## Finding a crystal with a given minimum direct gap among crystals that contain niobium

Here we search 13 crystals that contain niobium for one whose minimum direct gap comes to 3.817 eV within 0.080 eV. Calculations with revTPSS in VASP are run for one candidate at a time. We begin with what earlier calculations tell us: the mean nearest-neighbour distance of every candidate, shown in the table below.

```
candidate  structure  mean nearest-neighbour distance (Å)
LuNbO4         P-4m2                                2.067
Sr2NbSbO6       I4/m                                2.162
Sr2ScNbO6       I4/m                                2.143
Cs2TaNbO6      Fm-3m                                2.231
Mg2NbAlO6      Fm-3m                                2.028
K2TaNbO6        P4mm                                2.118
LiNbO3           R-3                                1.954
Li2TaNbO6        R-3                                1.994
Sr2NbAlO6      Fm-3m                                2.094
Sr2NbBiO6       I4/m                                2.168
TaNbN2            C2                                2.210
Na2TaNbO6      Fm-3m                                2.147
Rb3NbO8        I-42m                                1.893
```

Earlier results for crystals that contain niobium show that those with a larger mean nearest-neighbour distance mostly have a smaller minimum direct gap. We used this to guide our choice of candidates.

The first candidate is LuNbO4, and its minimum direct gap comes out as 2.067 eV.

That lies below the target, so we move to LiNbO3, which has a smaller mean nearest-neighbour distance of 1.954 Å. The calculation gives 3.823 eV.

This is the crystal we were looking for, so the search ends here after two runs.